# Matching a set effective electron mass within crystals that contain silver

Among 9 crystals that contain silver, one with an effective electron mass within 0.03 mₑ of 0.19 mₑ is sought. Calculations with PBE in VASP are run for one candidate at a time.

Listed below is the band gap of the candidates, as found in earlier calculations.

| candidate | band gap (eV) |
|---|---|
| AlGaAg2Te4 (I-4) | 0.568 |
| LiTa2AgO6 (R3) | 2.365 |
| BaCuAgO2 (C2/c) | 1.699 |
| Cs5AgSe2S (Cm) | 0.861 |
| Ag3I2Br (P-3m1) | 0.786 |
| Ag6WSiO8 (R3) | 0.738 |
| NaAgCl2 (R-3m) | 2.484 |
| CuAgCl2 (R3m) | 0.322 |
| K2AgSbS4 (Fddd) | 1.510 |

For crystals that contain silver, earlier results suggest that the effective electron mass is mostly larger where the band gap is larger. Candidates are chosen with this in mind.

1. For LiTa2AgO6, the first candidate, the result is 1.02 mₑ.
2. Too high. The search turns to AlGaAg2Te4, whose band gap of 0.568 eV is smaller, and finds 0.07 mₑ.
3. By a linear estimate from the last two results, the target corresponds to a band gap of about 0.795 eV. Among those left, Ag3I2Br is nearest with 0.786 eV. It gives 0.16 mₑ.

That makes it the crystal sought, and the search stops after three runs.